# The volume per atom of crystals of space group Cmcm: a screening for a specified value

The question is which of 11 crystals of space group Cmcm has a volume per atom of 16.71 Å³, within 0.50 Å³. The volume per atom is calculated for one candidate at a time with PBEsol in the unnamed plane-wave code.

The candidates are listed below together with their mean atomic mass, which is known in advance.

```
candidate	mean atomic mass (u)
KAuS	89
Hf3AlC	115
Ti3O5	28
FeCo2	58
AlAg2	81
YSi	58
TiCu2	58
NbV2C	52
CaPdS2O	45
CsY2CuS4	63
MgSeO4	28
```

The choice of the next candidate is guided by earlier results for crystals of space group Cmcm, in which a higher mean atomic mass is mostly accompanied by a larger volume per atom.

The search starts with YSi, for which the calculation gives 21.06 Å³. As the value is too high, a candidate with a lower mean atomic mass is selected, namely CaPdS2O, with 45 u. Its result is 16.92 Å³. This crystal is therefore the one sought, and the search ends here.